We sought the crystal among 8 crystals of space group I4/mcm that contain cobalt whose density is 14.882 g/cm³, within 0.200 g/cm³. The density was calculated for one candidate at a time with SevenNet-0 in SevenNet.

Each candidate is listed below with its known mean atomic mass.

| candidate | mean atomic mass (u) |
|---|---|
| Cs3CoBr5 | 95.2 |
| CoSn2 | 98.8 |
| V2Co | 53.6 |
| CoMo2 | 83.6 |
| In2Co | 96.2 |
| Co2B | 42.9 |
| Ta2Co | 140.3 |
| Hf2Co | 138.6 |

Among crystals of space group I4/mcm that contain cobalt, a higher mean atomic mass mostly goes with a higher density, according to earlier results. We use this to guide the search. The first candidate was CoMo2, with a density of 9.771 g/cm³. The last result fell short of the target. We therefore moved to a higher mean atomic mass and calculated Hf2Co (138.6 u), obtaining 12.880 g/cm³. To raise the result, the next candidate needed a higher mean atomic mass. Ta2Co, with 140.3 u, gave 14.919 g/cm³. It is therefore the crystal that was looked for. The search required three runs.